Biaxial strain in the (001) plane required for a target volume per atom in TiS2 (Fd-3m)

The question was at which biaxial strain in the (001) plane the volume per atom of TiS2 (Fd-3m) reached 19.012 Å³, within 0.030 Å³. It was answered with GFN1-xTB calculations in tblite 0.8.0. Runs were available for 0, +0.75, +1.5 and +2.25 %, and only for these.

At 0 %, the starting point, the result was 18.762 Å³.

+0.75 % was run next and gave 18.931 Å³. It lay on the side indicated by physics, since stretching a crystal usually gives it more volume and the value so far had been too low.

The last step went the right way but not far enough, so +1.5 %, further on, was run next. It gave 19.076 Å³.

For the target of 19.012 Å³, the search stopped at the neighbouring settings +0.75 % and +1.5 %, whose results lay on opposite sides of it and outside the tolerance. Of these, +1.5 % came closer, with 19.076 Å³. A straight-line estimate between the two gave about +1.17 %.